The biaxial strain in the (001) plane at which the mean nearest-neighbour distance of Ti2VWS8 (Cmm2) attains 2.338 Å, within 0.001 Å, was located by means of PET-MAD-S 1.6 calculations in UPET. Runs are available at 0, +1.2, +2.4 and +3.6 % and at no other settings.

At +2.4 %, the initial run gave a value of 2.345 Å. It is known that stretching a crystal usually moves its atoms apart. With the current value too high, the search moved to +1.2 %, where the result was 2.342 Å. From a linear estimate through the last two runs, the target should be reached at roughly -0.4 %. At 0 %, the closest accessible setting, the value was 2.339 Å. The result is within the tolerance, and no further runs were needed. In total the search took three runs.